The question considered here is which biaxial strain in the (111) plane brings the band gap of LiZnP (half-Heusler) to 1.170 eV, to within 0.010 eV. It is answered by calculations in Elk 10.4.9 with PBEsol. Prior to these calculations, the crystal structures were relaxed with r2SCAN. Runs were possible at -3, -2, -1 and 0 % only, and the discussion below is confined to these settings.

The search begins at -3 %, where the result is 0.983 eV. With the initial run placed at the end of the range and its result lying below the target, every remaining candidate setting lies on a single side. Of these, -1 % is taken next, and it gives 1.122 eV. A straight line through the last two results reaches the target at about -0.3 %. The nearest available setting is 0 %, which gives 1.174 eV. This lies within the tolerance, and the search therefore ends after three runs.